Using GFN1-xTB in tblite, we seek the biaxial strain in the (001) plane for which the density of Al2AsP (Cm) comes to 3.06 g/cm³, allowing a tolerance of 0.01 g/cm³. Only the settings -1.6, -0.8, 0, +0.8 and +1.6 % were available for the calculations, and any answer must be drawn from them.

The first run, at 0 %, gives 3.10 g/cm³. The value so far was too high. Because stretching a crystal usually lowers its density, the next run used +0.8 %, which gave 3.06 g/cm³. This meets the target of 3.06 g/cm³ within the tolerance, and the search stops.